**Biaxial strain in the (001) plane needed for Ti2N (I4_1/amd) to reach a target density**

Calculations with PET-MAD-S 1.6 in UPET were run to find the biaxial strain in the (001) plane that brought the density of Ti2N (I4_1/amd) to 4.94 g/cm³ within 0.01 g/cm³. No runs could be made outside the settings -2.4, -1.6, -0.8 and 0 %.

The search started at 0 %, which gave 4.84 g/cm³. Because stretching a crystal usually lowers its density, and because the value so far was too low, the search continued with -0.8 %. This run gave 4.89 g/cm³. A straight line through the last two runs reached the target at about -1.60 %. The nearest available setting was -1.6 %, which gave 4.94 g/cm³. The tolerance was met, and the search ended here.